Using non-SCC DFTB in DFTB+, we look for the pressure that brings the band gap of C (diamond) to 8.00 eV, within 0.02 eV. We're limited here, because the only settings available for a run are 0, 5, 10, 15 and 20 GPa.

We start at 5 GPa, which gives 7.84 eV. Too low, but one run alone doesn't show the direction, so we try 10 GPa next and get 7.92 eV. From the last two runs, a straight line suggests about 15.0 GPa. So 15 GPa is next, being the nearest we have, and it comes out at 8.00 eV. This lands close enough to 8.00 eV, so we are done after three runs.